Using rVV10 in the unnamed plane-wave code, we calculate the formation energy of 14 crystals that contain tin one at a time until we find one at −2.862 eV/atom, within 0.100 eV/atom.

The mean atomic mass is already known for each candidate and is listed in the table below.

```
candidate,mean atomic mass (u)
Cd3Sn3Te3SeS2 (Cm),101.60
Ta2Sn2TeSeS6 (P3m1),83.19
ZrSnS4 (P2/m),56.36
GaGeSnSbSe5 (P3m1),86.41
WSn2S6 (P-3m1),68.18
SrCaZrSnO6 (F-43m),43.36
SnPS3 (Pc),49.17
SnBiSbTe4 (C2/m),137.12
TiSnTe4 (P3m1),112.83
Sn3Se3S (P2_1/m),89.30
Ba2TiSnO6 (P4/mmm),53.72
CdSnO2 (P4/nmm),65.78
SnPbBr4 (P4/nmm),107.59
GeSnTe2 (Pmn2_1),111.63
```

For crystals that contain tin, previous results suggest that the mean atomic mass and the formation energy tend to rise together: a higher mean atomic mass mostly means a higher formation energy. The search makes use of this.

The first candidate is TiSnTe4, and its formation energy comes out as −0.315 eV/atom. Too high. We therefore moved to a lower mean atomic mass and took SrCaZrSnO6, with 43.36 u. It yields −2.872 eV/atom. The result lies close enough to −2.862 eV/atom, which makes this crystal the one we wanted. The search ended after two runs.